### Tuning the minimum direct gap of Mg2ZnHgTe4 (R3m) by thickness of a film with (11-20) faces

At which thickness of a film with (11-20) faces does Mg2ZnHgTe4 (R3m) reach a minimum direct gap of 1.38 eV, within 0.04 eV? We answer this with PBE calculations in VASP 6.6.1. We can run at 4.6, 6.9, 9.1 and 11.4 Å only.

First, at 9.1 Å: 1.55 eV. The value is above the target. With only one point, the direction is unclear, so we try 6.9 Å and get 1.58 eV. Turning back to the other side, a run at 11.4 Å returns 1.36 eV. The target of 1.38 eV is thus met within the tolerance after three runs.